Which of these 13 crystals that contain nickel has a density of 8.8 g/cm³, within 0.3 g/cm³? The density is calculated with MACE-MPA-0 in MACE, one candidate at a time. For each candidate, the mean atomic mass is already available:

```
candidate   structure  mean atomic mass (u)
BaNi2SiPb        I4mm                    98
NiCu2Hg        P4/mmm                    97
Al8NiRhIr2       C222                    63
NiPdSi4        P4/mmm                    46
Co3Ni3Pt2        C2/m                    93
La2TiNiO6      P4/mmm                    48
AlNiCuRh        F-43m                    63
CoNi2Sn         F-43m                    74
Mn2Fe3Ni7        Fmmm                    57
MgFe4NiO8         R3m                    31
LaCoNi4          Cmmm                    72
Hf3Ni2Si3        Cmcm                    92
NiPtSi4          R-3m                    61
```

For crystals that contain nickel, earlier results point to a rule: a higher mean atomic mass usually means a higher density. That guides the choice of candidates.

We start with Al8NiRhIr2, which gives 6.6 g/cm³. Too low. We move to a higher mean atomic mass and try CoNi2Sn (74 u), which gives 9.4 g/cm³. Drawing a straight line through the last two points, the target should sit near a mean atomic mass of 72 u. LaCoNi4 is nearest among those left, with 72 u, and comes out at 8.3 g/cm³. No match this time. For the target (8.8 g/cm³), the results and the selection rule point to a mean atomic mass somewhere between 72 u and 74 u, and none of the candidates left to try lies there. Closest so far: LaCoNi4, with 8.3 g/cm³.